To find which of 10 crystals of space group R3 reaches a longitudinal speed of sound of 7.048 km/s within 0.100 km/s, the candidates are calculated one after another with MACE at the MACE-MPA-0 level.

Previous calculations have established the mean nearest-neighbour distance for each candidate, and the table that follows gathers these results.

```
candidate   mean nearest-neighbour distance (Å)
In4Ni3Pt                                  2.656
VIn3O6                                    2.097
NiPbBi2O6                                 2.165
LaAl2BiO6                                 2.021
LaScAlGaO6                                2.000
ScFeBi2O6                                 2.095
Ru4Si3Pb                                  2.455
Pd3PtSi4                                  2.490
TiAlGa2O6                                 1.930
KNaTaNbO6                                 2.052
```

The choice of candidates was guided by earlier results for crystals of space group R3, in which a larger mean nearest-neighbour distance is mostly accompanied by a lower longitudinal speed of sound.

Beginning with NiPbBi2O6, one obtains a longitudinal speed of sound of 4.023 km/s. The value lies below the target, which points to a candidate whose mean nearest-neighbour distance is smaller. For TiAlGa2O6, with 1.930 Å, the result is 7.490 km/s. A straight line through the last two results puts the target at a mean nearest-neighbour distance of about 1.960 Å. Of the remaining candidates, LaScAlGaO6 comes nearest with 2.000 Å, and it gives 7.099 km/s. The crystal thus satisfies the requirement, and the search concluded after three runs.